We search 12 crystals that contain zirconium for a transverse speed of sound of 3.17 km/s, within 0.08 km/s, calculating one candidate at a time with r2SCAN in VASP. The table lists the volume per atom of every candidate, taken from earlier calculations.

| candidate | structure | volume per atom (Å³) |
|---|---|---|
| PbZrO3 | cubic perovskite | 14.325 |
| ZrCo2Sn | Heusler | 15.350 |
| ZrTiAl4O10 | Amm2 | 10.642 |
| Zr3Ga | Cu3Au type | 20.488 |
| MgZrN2 | P3m1 | 12.693 |
| ZrPd3 | Cu3Au type | 16.022 |
| ZrTaCN | P4/mmm | 11.689 |
| ZrSiSe4 | I4_1/amd | 24.992 |
| Zr2CN | Pmmn | 12.565 |
| Zr3GeO8 | Cmmm | 11.977 |
| Zr2BC | P4/mmm | 13.850 |
| ZrO2 | fluorite | 10.989 |

For crystals that contain zirconium, earlier results link a larger volume per atom to a lower transverse speed of sound in most cases. We let this steer the search.

We begin the search with ZrTaCN and obtain 4.21 km/s. Since the value lies above the target, we move to a larger volume per atom and take ZrCo2Sn, at 15.350 Å³. It yields 3.14 km/s. This crystal meets the requirement, and we end the search.